Goal: find the strain along [111] under uniaxial stress at which the uniaxial stress of TaV2 (cubic Laves) reaches 0.759 GPa, within 0.200 GPa. Calculated with PBEsol in VASP. The available settings are -1.6, -0.8, +0.8 and +1.6 %. Nothing in between can be run.

First run at +1.6 %: 1.639 GPa. So far the value is too high. We know that more stretching needs more tensile stress. That points to -0.8 %, which gives -0.785 GPa. By a straight line through the last two points, the target lies at about +0.73 %. The run at +0.8 %, the closest setting available, gives 0.752 GPa. Close enough to 0.759 GPa. Search done after three runs.